**Screening crystals of space group P-4m2 that contain antimony by density of states near the Fermi level**

Which of 11 crystals of space group P-4m2 that contain antimony has a density of states near the Fermi level of 0.754 states/eV per atom, within 0.020 states/eV per atom? We calculated the density of states near the Fermi level for one candidate at a time with PBE in FLEUR. Relaxation of the structures had been done with PBEsol ahead of these runs. The candidates with their known mean atomic mass:

| candidate | mean atomic mass (u) |
|---|---|
| In2Cu2SnSb | 100 |
| In2Au2SnSb | 144 |
| In2Ag2SnSb | 114 |
| Fe3Cu3Sb2 | 75 |
| Cs2AgBiSb2 | 138 |
| TlNiSb2 | 127 |
| Co3Cu3Sb2 | 76 |
| Ni3Pt3Sb2 | 126 |
| Mn2CuAgSb2 | 87 |
| In2Ni2SnSb | 98 |
| Ni3Cu3Sb2 | 76 |

Among earlier results for crystals of space group P-4m2 that contain antimony, those with a higher mean atomic mass mostly have a lower density of states near the Fermi level, which guides the choice here.

Starting with TlNiSb2, we obtain 0.416 states/eV per atom. Below the target, hence a lower mean atomic mass: Mn2CuAgSb2, with 87 u, gives 0.525 states/eV per atom. Too low. A lower mean atomic mass should help, so Fe3Cu3Sb2 (75 u) comes next, giving 0.756 states/eV per atom. This crystal matches the target of 0.754 states/eV per atom, and the search stops.